Among 14 crystals that contain zinc, a crystal with a band gap of 1.4 eV within 0.1 eV is sought. The candidates are calculated one after another with r2SCAN+D4 in VASP. The calculations were carried out on structures that had already been relaxed with PBE.

The table below lists the known mean atomic mass of each candidate.

| candidate | mean atomic mass (u) |
|---|---|
| Zn4Te2SeS (P4mm) | 78.47 |
| MgZn4SeS4 (R3m) | 49.30 |
| ZnHgC2O6 (R-3) | 38.60 |
| Ca2ZnCdSe4 (P4/mmm) | 71.73 |
| Zn5Te2SeS2 (I-4m2) | 72.52 |
| MgZnO2 (Pmn2_1) | 30.42 |
| MgZn3Cd2O6 (C2) | 45.10 |
| Zn4Hg4SeS7 (P3m1) | 85.45 |
| Zn7Se5S2 (R3m) | 65.47 |
| Ca2ZnCdO4 (P4/mmm) | 40.24 |
| MgZnO2 (P3m1) | 30.42 |
| Zn4HgTeSe4 (Imm2) | 90.56 |
| MgZnCd2O4 (P3m1) | 47.31 |
| MgZn6O7 (Imm2) | 37.76 |

In earlier results for crystals that contain zinc, crystals with a higher mean atomic mass were mostly found to have a smaller band gap, and this was taken into account in choosing the next candidate. Calculation of Zn4HgTeSe4 as the first candidate yields 0.8 eV. This result is too low, so a crystal with a lower mean atomic mass is taken next: Zn5Te2SeS2, with a mean atomic mass of 72.52 u. It gives 1.4 eV. The target of 1.4 eV is reached within the tolerance, and the search was completed after two runs with this crystal.